Determination of the biaxial strain in the (010) plane that gave Si (C2/m) the wanted volume per atom

For Si (C2/m), the biaxial strain in the (010) plane was sought at which the volume per atom equalled 20.35 Å³ to within 0.06 Å³. All runs used LDA in CP2K. Only the settings 0, +1.2, +2.4 and +3.6 % were available for runs.

A first calculation at +3.6 % returned 21.49 Å³.

The last result was too high. The next setting, +2.4 %, was chosen on the side indicated by the fact that stretching a crystal usually gives it more volume. It gave 21.08 Å³.

A linear estimate from the last two results put the target at about +0.3 %. The run was made at 0 %, the closest setting, and gave 20.32 Å³.

This satisfied the target value, 20.35 Å³, within the tolerance. The search was stopped after three runs.